We have 10 crystals of space group Pm-3m and want the one with a density of 6.643 g/cm³, allowing 0.200 g/cm³. The density is calculated with PBE in VASP for one candidate at a time.

Each candidate comes with a known mean atomic mass, shown in this table.

```
candidate  mean atomic mass (u)
Mg5Co3                    37.29
Tl3Te2                   173.67
TaGe4                     94.29
Sr3CuOs                  103.33
Be7Te                     23.84
Zr3TiC4                   46.20
Ru4Si3                    69.79
Cd2Se3                    92.35
Na3HSe                    29.79
K4I3Br                    77.12
```

For crystals of space group Pm-3m, a higher mean atomic mass mostly goes with a higher density, according to earlier results. This helps us decide which candidate to try. For Mg5Co3, our first candidate, the calculation gives 3.315 g/cm³. Too low. Next is Sr3CuOs, whose mean atomic mass is higher, at 103.33 u. Its result is 4.886 g/cm³. The value is too low, so we choose Tl3Te2, which has a higher mean atomic mass of 173.67 u. The calculation gives 6.535 g/cm³. The result is within the tolerance, and this crystal is the one the search was after.